## Finding the biaxial strain in the (0001) plane that gives Ga8Se5S3 (P3m1) the wanted density

For Ga8Se5S3 (P3m1) we search for the biaxial strain in the (0001) plane that gives a density of 4.705 g/cm³ within 0.020 g/cm³. Each run is a MACE-MPA-0+D3(BJ) calculation in MACE. The setup allows runs at -4.5, -3, -1.5 and 0 % and at nothing in between.

Our first setting is 0 %. It gives 4.591 g/cm³. The value so far is too low. Since stretching a crystal usually lowers its density, the next setting to try is −3 %, which gives 4.809 g/cm³. A straight line through the last two runs reaches the target at about −1.6 %. The nearest setting we can use is −1.5 %, and it gives 4.696 g/cm³. The result lies within the tolerance, and we stop the search at this point.

The runs described above are listed below in the order in which they were made.

\begin{tabular}{lr}
\hline
strain (\%) & density (g/cm³) \\
\hline
0 & 4.591 \\
-3 & 4.809 \\
-1.5 & 4.696 \\
\hline
\end{tabular}